For BaTiO3 (Amm2) we seek the biaxial strain in the (001) plane that brings its in-plane stress to -4.336 GPa, allowing a tolerance of 0.800 GPa. The calculations are run with PET-MAD-S 1.6 in UPET. Runs are available at -2.4, -1.2, +1.2 and +2.4 % only, so the answer must be sought among these settings.

A first calculation at -2.4 % yields -8.836 GPa.

Our value is too low at this stage. Since more stretching needs more tensile stress, the next setting to try is +1.2 %, and it gives 3.706 GPa.

A linear estimate from the last two runs puts the target at roughly -1.1 %. The nearest setting we can use is -1.2 %, and there the result is -4.163 GPa.

The value is now close enough to -4.336 GPa, and no further runs are needed.